Crystal selection by bulk modulus among crystals of space group Cc that contain sulfur

The question is which of 11 crystals of space group Cc that contain sulfur has a bulk modulus equal to 41.86 GPa to within 2.00 GPa. Candidates are calculated one after another with MACE-MPA-0, using MACE 0.3.16. Table: formation energy of each candidate, taken from earlier calculations.

| candidate | formation energy (eV/atom) |
|---|---|
| Ge2CSO | -0.2077 |
| Si2CSO | -0.8725 |
| MgAgAsS3 | -0.5293 |
| GaCuHg2Se3S | -0.3394 |
| CuAgAsS3 | -0.1459 |
| ScBSO2 | -2.4348 |
| ScBS2O | -1.7531 |
| MnAgAsS3 | -0.2683 |
| Zn4GeS6 | -0.5953 |
| Ca2MgS3 | -1.7226 |
| SiGeCSO | -0.5528 |

Selection rule, valid for crystals of space group Cc that contain sulfur: a higher formation energy mostly indicates a lower bulk modulus, according to earlier results. For ScBSO2, the first crystal calculated, the bulk modulus comes out as 116.25 GPa. The value is too high. Ge2CSO, with its higher formation energy of -0.2077 eV/atom, is calculated next and yields 43.20 GPa. Ge2CSO meets the target with 43.20 GPa. The search required two runs.